Target: a lattice parameter a of 5.209 Å for WMoO6 (P4mm), to within 0.003 Å, by varying the pressure. Calculations were done with PET-MAD-S 1.6 in UPET. Only 0, 3, 6 and 9 GPa can be used as settings for the runs.

We started at 0 GPa, which gives 5.269 Å. The value so far is too high. Since pressure usually shortens the lattice parameters, the next run uses 3 GPa, which gives 5.249 Å. Linearly, the target should lie near 9.0 GPa. The closest setting available is 9 GPa, and it gives 5.207 Å. That meets the tolerance, and the search finishes after three runs.